At what pressure does SnGeSiC (Pmm2) reach a Fermi velocity of 9.540 ×10⁵ m/s, to within 0.030 ×10⁵ m/s? Calculations with r2SCAN in GPAW 26.7.0 answer this. Only the settings 0, 4, 8, 12 and 16 GPa are available for runs.

The search begins with a run at 4 GPa, giving 9.168 ×10⁵ m/s. The value is too low, but one run alone does not tell us which way to move. A second run at 12 GPa gives 9.454 ×10⁵ m/s.

A linear estimate from the last two runs gives about 14.4 GPa. The nearest setting we can use is 16 GPa, and it yields 9.530 ×10⁵ m/s. That is close enough to the target of 9.540 ×10⁵ m/s, and the search stops after three runs.